At what strain along [111] under uniaxial stress does the density of InSb (zinc blende) come to 5.66 g/cm³, within 0.01 g/cm³? To find out, we ran PBEsol calculations in VASP at several settings. Runs are only possible at the following settings: -1.2, 0, +1.2 and +2.4 %.

The first run, at +1.2 %, gives 5.63 g/cm³.

Our current value is too low. Physics points the way here: stretching a crystal usually lowers its density. Following that, we moved to 0 % and obtained 5.66 g/cm³. This meets the tolerance, and the search is finished.